### Finding a wanted mean nearest-neighbour distance among crystals that contain thallium

The task is to find which of 12 crystals that contain thallium has a mean nearest-neighbour distance of 2.730 Å, within 0.050 Å. The mean nearest-neighbour distance is calculated for one candidate at a time, with AM05 in VASP. Known values of the mean atomic mass for the candidates are these.

```
candidate     structure  mean atomic mass (u)
TiTl2F6           P-3m1                    63
TlPt5As          P4/mmm                   179
TlF           rock salt                   112
InTlSeS             R3m                   108
InTlPb2I6          Amm2                   150
KTiTlF6            P3m1                    45
TlI           rock salt                   166
YTlCdN2            Pmm2                    87
TlBr          rock salt                   142
TlPbI3             Cmcm                   158
GaTlSeS             R3m                    96
Na3Tl2Ag3Se4         Cm                    93
```

Earlier results for crystals that contain thallium show a trend. Those with a higher mean atomic mass mostly have a larger mean nearest-neighbour distance. This guides the choice. The rule applies only to crystals that contain thallium. TlI is calculated first. Its mean nearest-neighbour distance is 3.499 Å. Too high. The next pick is GaTlSeS, whose mean atomic mass is lower, at 96 u. The result is 2.686 Å. That is the crystal looked for. No further candidates are needed.